### Search for the biaxial strain in the (0001) plane that gives ZrSe2 (CdI2 type) a target mean nearest-neighbour distance

Sought: the biaxial strain in the (0001) plane at which the mean nearest-neighbour distance of ZrSe2 (CdI2 type) reaches 2.6836 Å, within 0.0010 Å. This is answered by calculations with PBE+D3(BJ) in VASP. Calculations are possible at -1.5, -0.75, 0, +0.75 and +1.5 % and at no other setting.

The search begins at +1.5 %, which gives 2.6972 Å. So far the result is too high. It is known that stretching a crystal usually moves its atoms apart. The next setting was therefore 0 %, which gave 2.6860 Å. The last change moved toward the target without reaching it. At -0.75 %, further along, 2.6805 Å is obtained. The results of -0.75 % and 0 %, two neighbouring settings, lie on either side of 2.6836 Å. Neither is within the tolerance, so no setting is found. The nearer result is that of 0 %, 2.6860 Å. Interpolating linearly gives an estimate of about -0.33 %.